Finding the biaxial strain in the (0001) plane that gives Ir3RuO8 (R-3) a chosen volume per atom

Calculations with MACE-MPA-0 in MACE are used to find the biaxial strain in the (0001) plane at which the volume per atom of Ir3RuO8 (R-3) comes to 9.861 Å³, within 0.010 Å³. Only the settings -2.4, -1.6, -0.8 and 0 % are available for runs.

The search starts at 0 %, with a result of 10.145 Å³. It is known that stretching a crystal usually gives it more volume. As the value obtained so far is too high, the search moves to -1.6 %, and the result there is 9.958 Å³.

A linear estimate from the last two results places the target near -2.43 %, so the next run is at -2.4 %, the closest setting. It gives 9.863 Å³. The result lies within the tolerance, and the search stops here.